Calculations with Stillinger-Weber in LAMMPS 22 Jul 2025 locate the share of Cd replaced by Hg that brings the Young's modulus of Cd4TeSeS2 (Amm2) to 51 GPa, within 1 GPa. The runs are restricted to 0, 25, 50, 75 and 100 %.

A first calculation at 50 % yields 64 GPa. This is too high, and the direction is not yet known, so a second run is made at 0 %, giving 78 GPa.

By a straight line through the two latest runs, the target lies at about 96 %, so 100 % is next, giving 51 GPa. This is within the tolerance of the target, and the search ends.